Using GLLB-SC in GPAW, we searched for the thickness of a film with (110) faces at which the minimum direct gap of ZnTe (zinc blende) equalled 2.85 eV within 0.03 eV. All crystal structures had been relaxed beforehand with PBE. The available settings were 4.4, 6.6, 8.7 and 10.9 Å, and no calculations were made between or beyond them.

We began at 10.9 Å and obtained 2.61 eV. With the first run at the end of the available range and its result too low, every remaining candidate lay on one side. We took 8.7 Å next and obtained 2.84 eV. This fell within the tolerance, so the search was complete after two runs.